Which of 11 yttrium-doped crystals has a change in volume per atom of 2.567 %, to within 0.200 %? To answer this, candidates are calculated one after another with SevenNet-0 in SevenNet.

Values of the distance to the site's neighbours from earlier calculations are listed below for all candidates.

```
candidate	crystal structure	defect	mean distance to neighbours (Å)
BaMg2Zn2Si3	P-4m2	Y-doped, cell of 32 atoms	3.344
LaNiO3	R-3c	Y-doped, cell of 40 atoms	2.554
HfO2	P2_1/c	Y-doped, cell of 24 atoms	2.286
La2O3	Ia-3	Y-doped, cell of 40 atoms	2.346
Sc2Si2O7	C2/m	Y-doped, cell of 33 atoms	2.308
MgZn2O3	Pmm2	Y-doped, cell of 48 atoms	2.161
ScP	rock salt	Y-doped, cell of 32 atoms	2.731
ZrHf3O8	Pmm2	Y-doped, cell of 24 atoms	2.270
Hf3GeO8	P-43m	Y-doped, cell of 24 atoms	2.364
Sr2Ca2SiGe	Pmn2_1	Y-doped, cell of 24 atoms	2.993
BaSrO2	P4/mmm	Y-doped, cell of 32 atoms	2.389
```

Among yttrium-doped crystals, a larger distance to the site's neighbours has in earlier results mostly gone with a smaller change in volume per atom, and the selection is guided accordingly. For Y-doped LaNiO3, the first candidate, the change in volume per atom comes out as -0.818 %. The value is below the target. A smaller distance to the site's neighbours is therefore sought, and Y-doped MgZn2O3 (2.161 Å) is calculated next, giving 2.584 %. Accordingly, this is the crystal sought, and the search is concluded.